Screening single layers for a crystal with a given effective hole mass

This section identifies a crystal among 10 single layers whose effective hole mass equals 1.01 mₑ within 0.10 mₑ. Each candidate is calculated in turn with MS2 in GPAW 26.7.0. For each candidate, the band gap is known from earlier calculations, as the following table shows.

```
candidate   band gap (eV)
GeI2                  2.3
GaSe                  2.5
GeSn2Se3S3            1.1
HfSeS                 1.0
Sc2Te2Se              1.0
CdI2                  2.9
Cr2I3Br3              2.1
ZrS2                  1.5
TiSn2Se3S3            0.4
Cr2Br3Cl3             2.8
```

For single layers, a larger band gap mostly goes with a larger effective hole mass in earlier results. We use this trend to choose the next candidate. The search begins with GeSn2Se3S3, which yields 0.54 mₑ. This is too low, so we turn to a crystal with a larger band gap: ZrS2, with a band gap of 1.5 eV, gives 0.29 mₑ. With ZrS2, the value moves the wrong way, which shows that factors besides the band gap matter. We proceed with further candidates. To bring the value up, we move to Cr2I3Br3, which has a larger band gap (2.1 eV). Its result is 1.01 mₑ. This crystal is therefore the one we look for, and the search ends.